Calculations with PBE+D3(BJ) in GPAW were used to find which of 16 crystals that contain antimony has a mean nearest-neighbour distance of 2.848 Å, within 0.020 Å. We calculated one candidate at a time.

The mean atomic mass of each candidate is already known and is listed below.

| candidate | structure | mean atomic mass (u) |
|---|---|---|
| PtSb2 | I4/mmm | 146.20 |
| Cs2CuSbF6 | P4/mmm | 56.51 |
| GaSb | wurtzite | 95.74 |
| Al2SbP | R3m | 51.67 |
| GaSbBr | P-3m1 | 90.46 |
| In3SbAs2 | I-4m2 | 102.68 |
| Bi3SbTe4Se2 | Cm | 141.70 |
| BiSbSe3 | R3m | 113.53 |
| FeSbS4 | P-6m2 | 50.97 |
| TaSbAs2Cl2 | P-6m2 | 87.24 |
| TaSbF | P3m1 | 107.24 |
| NbSbF8 | C2/m | 36.67 |
| CdSbSe3 | C2/m | 94.22 |
| YBi2SbS6 | Cm | 82.10 |
| Al2SbP | P-4m2 | 51.67 |
| InSbTe2Se | R3m | 114.15 |

Earlier results for crystals that contain antimony show that those with a higher mean atomic mass mostly have a larger mean nearest-neighbour distance. This trend guides the choice of candidates.

For the first candidate, Cs2CuSbF6, the mean nearest-neighbour distance came out as 2.355 Å. Since the value was below the target, we chose a crystal with a higher mean atomic mass. The choice was InSbTe2Se, at 114.15 u, which gave 2.923 Å. Drawing a straight line through the last two results gives a mean atomic mass of about 106.54 u for the target. We chose TaSbF, at 107.24 u, and obtained 2.493 Å. A linear estimate from the last two results places the target near a mean atomic mass of 112.94 u. The closest remaining candidate is BiSbSe3 (113.53 u), which gave 2.862 Å. It is therefore the crystal that was looked for. The search required four runs.